The target is an electron affinity of 4.99 eV for InN (wurtzite), with a tolerance of 0.02 eV. The setting to be varied is the thickness of a film with (10-10) faces. All runs use PBE in VASP. Runs are possible at 6.2, 9.3, 12.4 and 15.5 Å, and at no other setting.

The search starts at 9.3 Å, which gives 4.78 eV. The result lies too low. A single run cannot tell us the direction. A second run at 6.2 Å gives 4.55 eV.

The result moved further from the target. The next setting, 12.4 Å, lies on the other side. There the value is 4.90 eV. The step was in the right direction but too small. The next setting is 15.5 Å. There the value is 4.98 eV. The target of 4.99 eV is thus met. The search required four runs.

The table below lists all runs described above, in the order in which they were made.

```
thickness (Å)  electron affinity (eV)
9.3                              4.78
6.2                              4.55
12.4                             4.90
15.5                             4.98
```